I need the strain along [010] under uniaxial stress at which SiS2 (Ibam) has a volume per atom of 24.63 Å³, with a tolerance of 0.01 Å³. To find it I ran PET-MAD-S 1.6+D3(BJ) calculations in UPET 0.3.1 at several settings. Only the following settings can be run: -2.25, -1.5, -0.75 and 0 %.

The first run, at -1.5 %, gives 24.60 Å³.

Status: the value is too low. From physics, stretching a crystal usually gives it more volume. I therefore ran -0.75 % next, which returned 24.63 Å³.

The result is within tolerance of the target, so no further runs are needed. Total: two runs.